The aim is to find which of 8 crystals of space group P6/mmm has a maximum zone-centre phonon frequency without LO shift of 250.9 cm⁻¹, within 30.0 cm⁻¹. The maximum zone-centre phonon frequency without LO shift is calculated for one candidate at a time with PBEsol in CP2K.

Values of bulk modulus from earlier calculations are collected for all candidates in the following table.

| candidate | bulk modulus (GPa) |
|---|---|
| TaB2 | 312 |
| SrGa2 | 45 |
| YAg2 | 75 |
| HfB2 | 262 |
| WB2 | 339 |
| VB2 | 300 |
| TiB2 | 264 |
| In2Ni3Au | 129 |

Among crystals of space group P6/mmm, a higher bulk modulus has mostly come with a higher maximum zone-centre phonon frequency without LO shift in earlier results. The search used this to decide which candidate to try.

1. For the first candidate, WB2, the result is 867.5 cm⁻¹.
2. Too high, so a crystal with a lower bulk modulus is tried: In2Ni3Au, at 129 GPa, which gives 249.3 cm⁻¹.

In2Ni3Au meets the target with 249.3 cm⁻¹, after two runs.